The question was at which thickness of a film with (001) faces the band gap of InCl (Cmcm) reaches 2.29 eV, within 0.03 eV. I answered it with r2SCAN calculations in GPAW 26.7.0. Runs are possible at 6.8, 11.3, 15.8 and 20.3 Å and at no setting in between.

At 20.3 Å, the first result was 1.74 eV.

Because the starting run was at the edge of the settings and fell short, the candidates narrowed to one side. Running 15.8 Å gave 1.80 eV.

That went the right way but not far enough, so I went further, to 11.3 Å. It gave 1.98 eV.

Still short of the target after a step the right way, I tried 6.8 Å, which gave 2.29 eV.

This lands close enough to the target of 2.29 eV, and the search ended after four runs.